This entry seeks, among 10 films that contain tin, one with an ionisation energy of 4.646 eV, within 0.060 eV. The ionisation energy is calculated for one candidate at a time with PBE in Quantum ESPRESSO. From earlier calculations, the band gap of every candidate is already known:

| candidate | crystal structure | film | band gap (eV) |
|---|---|---|---|
| SnPb4Se5(11-20) | R-3m | 4.4 Å | 1.387 |
| CaSnO3(001) | Pnma | 8.4 Å | 1.325 |
| Rb2SnF6(10-10) | P-3m1 | 5.4 Å | 5.290 |
| CaMg2Sn2S5(100) | I4/mmm | 4.0 Å | 2.158 |
| BeSnAs2(11-20) | R3m | 8.0 Å | 0.398 |
| GeSn2C(11-20) | P3m1 | 7.9 Å | 0.362 |
| Mg2Sn2SbAs3(11-20) | – | 9 Å, Sb at the surface | 0.434 |
| Sn3Te2(010) | P2_1/m | 4.0 Å | 0.287 |
| PtSnSe(001) | P2_13 | 12.7 Å | 0.421 |
| Sr2TiSnO6(100) | I4/m | 11.3 Å | 2.648 |

The choice is guided by earlier results for films that contain tin: those with a larger band gap mostly have a higher ionisation energy.

1. BeSnAs2(11-20) comes first. Its ionisation energy is 4.906 eV.
2. Since the result exceeds the target, Sn3Te2(010) follows, its band gap being smaller at 0.287 eV. The result is 4.626 eV.

With this result, the crystal sought has been found, and the search stops after two runs.